Finding the biaxial strain in the (001) plane at which CsCdF3 (cubic perovskite) attains a chosen in-plane stress

I sought the biaxial strain in the (001) plane at which the in-plane stress of CsCdF3 (cubic perovskite) reaches 1.721 GPa within 0.200 GPa, using SevenNet-0 calculations in SevenNet. Calculations can be carried out only at the following settings: -2, -1, +1 and +2 %.

The initial calculation at +1 % resulted in 0.975 GPa.
The value obtained so far was too low. Since more stretching needs more tensile stress, I chose +2 % as the next setting, which gave 1.849 GPa.
This is close enough to 1.721 GPa to fall within the tolerance, so no further runs were needed.